The question addressed here is at which pressure the minimum direct gap of GaBN2 (P-62m) reaches 2.79 eV, within 0.01 eV, and calculations with VASP at the r2SCAN+rVV10 level are used to answer it. In practice this question can only be addressed at 0, 0.5, 1 and 2 GPa, since these are the only settings at which runs are possible.

The opening run is made at 0 GPa and returns 2.84 eV. A value that is too high at the very end of the range leaves only the settings on one side to be tried, and the search accordingly moved to 1 GPa, where the result was 2.73 eV.

A linear estimate based on the two latest runs gives roughly 0.45 GPa, and the calculation at the closest available setting, 0.5 GPa, returns 2.79 eV. Since this meets the target of 2.79 eV within the tolerance, the search ended here, having required three runs in all.